**Search over biaxial strain in the (001) plane for a target strain normal to the plane in CdZnS2 (P-4m2)**

For CdZnS2 (P-4m2), we look for the biaxial strain in the (001) plane that gives a strain normal to the plane of -2.2 % within 0.2 %, using Stillinger-Weber calculations in LAMMPS. Runs are possible only at -2.4, -1.2, +1.2 and +2.4 %, and the search therefore stays within this set.

The first run, at -1.2 %, gives 1.1 %. So far the value is too high. We know that a crystal that is stretched in a plane usually gets thinner across it. The next run therefore uses +1.2 % and returns -1.2 %.

A straight line through the two latest runs points to about +2.2 %. The closest available setting, +2.4 %, returns -2.3 %. This lies within the tolerance, and the search ends after three runs.

All runs from this protocol appear below, in the order we carry them out.

```
strain (%)  normal strain (%)
-1.2                      1.1
1.2                      -1.2
2.4                      -2.3
```